## Band gap of ZnTe (zinc blende) as a function of isotropic strain

The isotropic strain at which the band gap of ZnTe (zinc blende) equals 0.90 eV, to within 0.01 eV, is found by calculations in the unnamed code with PBE. The set of settings for which results can be obtained is limited to -0.73, 0, +0.3 and +1.36 %.

The search begins at 0 %, where the value is 1.08 eV.

This is too high. One run does not show which way to go, so a second run is made at +1.36 %. It gives 0.90 eV.

The deviation from the target 0.90 eV is within the tolerance. The search ends here.